A search among crystals of space group R3m that contain carbon for a chosen formation energy

To find a crystal among 12 crystals of space group R3m that contain carbon with a formation energy of 0.33 eV/atom, within 0.05 eV/atom, the candidates were calculated one by one with PBE, using CP2K 2026.2.

For each candidate, the volume per atom from earlier calculations is collected in the table below.

```
candidate   volume per atom (Å³)
Sc2CO                       15.2
Ta4C3                       12.3
TiSiC2                      11.8
Zr2Ta2SiC3                  13.6
HfGeSnC                     20.2
Si5GeC2                     15.1
TaMoCN                      10.9
TaNb3WC5                    11.0
In2CS                       21.7
TiNb4C2N3                   10.9
VGaGeC                      15.8
TaNbC2                      14.0
```

In selecting candidates, I relied on the trend found earlier for crystals of space group R3m that contain carbon: those with a larger volume per atom mostly showed a higher formation energy. Starting with HfGeSnC, the formation energy was found to be 0.48 eV/atom. The result was too high. A candidate with a smaller volume per atom was therefore chosen, VGaGeC at 15.8 Å³, and it gave 0.32 eV/atom. The search therefore ended with this crystal, which came within the tolerance of the target.